## Effective hole mass among crystals that contain indium

Among 12 crystals that contain indium, one is sought whose effective hole mass equals 0.943 mₑ to within 0.080 mₑ. Candidates are calculated in turn with revTPSS, using VASP. The table below gives, for each candidate, the minimum direct gap obtained in earlier calculations.

| candidate | structure | minimum direct gap (eV) |
|---|---|---|
| GaInP2 | P-4m2 | 1.0 |
| InAlN2 | R3m | 0.3 |
| Al3In2As3P2 | Imm2 | 1.4 |
| Ga4InAs5 | I-4 | 0.4 |
| AlIn4P5 | I-4m2 | 1.1 |
| Y2AlIn3N6 | Cm | 0.5 |
| In2CdS4 | spinel | 1.5 |
| Al3InO6 | R3 | 3.7 |
| InAlSb2 | P-4m2 | 0.7 |
| Al2Ga2InSb5 | Cm | 0.6 |
| Ga3In3WO12 | R3 | 2.3 |
| AlInP2 | P-4m2 | 1.8 |

Among crystals that contain indium, a larger minimum direct gap has generally gone together with a larger effective hole mass in earlier results, and the search makes use of this.

The search begins with Al2Ga2InSb5. Its effective hole mass is calculated to be 0.101 mₑ.

As the result falls short of the target, the next candidate should have a larger minimum direct gap. AlIn4P5, with 1.1 eV, gives 0.190 mₑ.

A larger minimum direct gap is called for, as the last value was too low. For In2CdS4, with a minimum direct gap of 1.5 eV, the calculation gives 0.941 mₑ.

The search thus ends with this crystal, whose value matches the target of 0.943 mₑ within the tolerance.